Progress report: biaxial strain in the (001) plane and the density of ZnGeN2 (Pna2_1)

The aim of this search is the biaxial strain in the (001) plane that brings the density of ZnGeN2 (Pna2_1) to 6.004 g/cm³ within 0.020 g/cm³. All runs use PBE+D3 in CP2K. I can only run calculations at the following settings: -2, -1, 0, +1 and +2 %.

I started at 0 %, which gives 5.900 g/cm³.

The value so far was too low. Since stretching a crystal usually lowers its density, I moved to −1 %, on the side this points to, and obtained 5.994 g/cm³.

The run at −1 % gives 5.994 g/cm³, which meets the target. I needed two runs.